**Screening point defects in crystals that contain arsenic for a target change in volume per atom**

The task is to find which of 10 point defects in crystals that contain arsenic has a change in volume per atom of -2.7 %, within 0.1 %. The change in volume per atom is calculated for one candidate at a time with PET-OMat-S in UPET 0.3.1.

The candidates and their distance to the site's neighbours, known from earlier calculations, are as follows.

| candidate | crystal structure | defect | mean distance to neighbours (Å) |
|---|---|---|---|
| Zn2Sn2Sb3As | C2 | Te-doped, cell of 32 atoms | 2.8861 |
| AlIn4As5 | R3m | 6.67% Si | 2.5830 |
| TaNb3AsP3 | C2 | 16.7% Se | 2.6570 |
| KFe2As2 | I4/mmm | Co-doped, cell of 25 atoms | 2.3279 |
| Al3GaIn3As7 | R3m | S-doped, cell of 42 atoms | 2.5584 |
| Nb2AsP | Imm2 | 20% Ge | 2.6451 |
| B5As2P3 | Imm2 | 16.7% S | 2.0200 |
| Al4As3P | Amm2 | 5.56% C | 2.0119 |
| Al2GaAs3 | P3m1 | In-doped, cell of 48 atoms | 2.6136 |
| Al3GaSb2AsP | Pm | Sn-doped, cell of 32 atoms | 2.6420 |

For point defects in crystals that contain arsenic, earlier results indicate that the change in volume per atom is mostly larger where the distance to the site's neighbours is larger. This trend is used to select the next candidate.

For the first candidate, In-doped Al2GaAs3, the change in volume per atom comes out as 0.9 %. Since the value exceeds the target, the search moves to a smaller distance to the site's neighbours and takes Al4As3P with 5.56% C (2.0119 Å). Its result is -2.7 %. The value is within the tolerance of the target, so this is the crystal that was looked for, and two runs were needed.